Screening crystals that contain strontium by elastic constant C33

This search goes through 11 crystals that contain strontium looking for an elastic constant C33 of 54 GPa within 10 GPa. The elastic constant C33 of each candidate comes from a separate PBE calculation in VASP. Here is the volume per atom for each candidate, as found in earlier calculations.

```
candidate     structure  volume per atom (Å³)
SrGeN2           P4/nmm                14.405
SrZnSi3            I4mm                19.639
Sr2HfTiO6          P4mm                13.346
Sr2TlAsI2         P-6m2                39.036
KSrBr3           P4/mbm                39.961
SrZr2SnO6        P4/mmm                14.544
BaSr2TiSn2O9      P-3m1                13.577
BaSrF4           P4/mmm                18.705
Sr2AsH           P4/mmm                26.720
SrHgN          P4_2/mmc                22.556
Sr2ZrNbO6        P4/mmm                13.972
```

Previous results for crystals that contain strontium show elastic constant C33 mostly decreasing as volume per atom increases, so the candidates are chosen with that in mind. Our first calculation is for SrZnSi3, with a result of 127 GPa. Too high, so we pick a candidate with a larger volume per atom. Sr2AsH has 26.720 Å³ and gives 83 GPa. The result is above the target. Next is Sr2TlAsI2, whose volume per atom is larger at 39.036 Å³, and it comes out at 44 GPa. This crystal meets the target within the tolerance. The search took three runs in total.